Question: which of 15 crystals that contain silver has a mean nearest-neighbour distance of 1.9601 Å, within 0.0400 Å? We calculate the mean nearest-neighbour distance with PBEsol in VASP 6.6.1, one candidate at a time.

Known beforehand, the mean atomic mass of the candidates:

```json
[
  {"candidate": "ZnAgF3", "structure": "Pnma", "mean atomic mass (u)": 46},
  {"candidate": "Rb2AgPO4", "structure": "P2_1/m", "mean atomic mass (u)": 47},
  {"candidate": "AgPt3", "structure": "Cu3Au type", "mean atomic mass (u)": 173},
  {"candidate": "LiAg7O4", "structure": "C2/m", "mean atomic mass (u)": 69},
  {"candidate": "InAg2Au", "structure": "F222", "mean atomic mass (u)": 132},
  {"candidate": "GaNi3Ag3Bi", "structure": "Pmm2", "mean atomic mass (u)": 97},
  {"candidate": "Mn2CuAgP2", "structure": "Pmm2", "mean atomic mass (u)": 57},
  {"candidate": "GaAgSeS", "structure": "I2_12_12_1", "mean atomic mass (u)": 72},
  {"candidate": "InAg3Au", "structure": "R3m", "mean atomic mass (u)": 127},
  {"candidate": "Mg4Ag4BiSb3", "structure": "P-43m", "mean atomic mass (u)": 92},
  {"candidate": "CsKAgBiBr6", "structure": "F-43m", "mean atomic mass (u)": 97},
  {"candidate": "Ag2Au3Sn", "structure": "C2/m", "mean atomic mass (u)": 154},
  {"candidate": "Al3Co2Ag", "structure": "P2/m", "mean atomic mass (u)": 51},
  {"candidate": "Li4Ag2BiSb", "structure": "P4/nmm", "mean atomic mass (u)": 72},
  {"candidate": "NaAgCl2", "structure": "P-3m1", "mean atomic mass (u)": 50}
]
```

The choice is guided by earlier results for crystals that contain silver, in which a higher mean atomic mass mostly meant a larger mean nearest-neighbour distance. We start with InAg2Au, which gives 2.9142 Å. Too high, so we go to a lower mean atomic mass: Rb2AgPO4 (47 u), which gives 1.9655 Å. So this is the crystal we were looking for.